**Setting the band gap of ZnSnO2 (Pm) by adjustment of pressure**

This memo describes a search for the pressure at which ZnSnO2 (Pm) has a band gap of 0.367 eV, with a tolerance of 0.010 eV. The calculations use LDA in SIESTA 5.4.2. The geometries were taken from an earlier relaxation with rev-vdW-DF2. Calculations are available only at the following settings: 0, 0.5, 1, 1.5 and 2 GPa.

The first run, at 2 GPa, gives 0.329 eV. The first run, at the extreme setting, fell short of the target. The search is thus confined to one side, and the next run, at 1 GPa, gives 0.408 eV. From a straight line through the previous two points, the target should be reached at roughly 1.52 GPa. The next run, at 1.5 GPa, gives 0.363 eV. This satisfies the tolerance, and the search is concluded.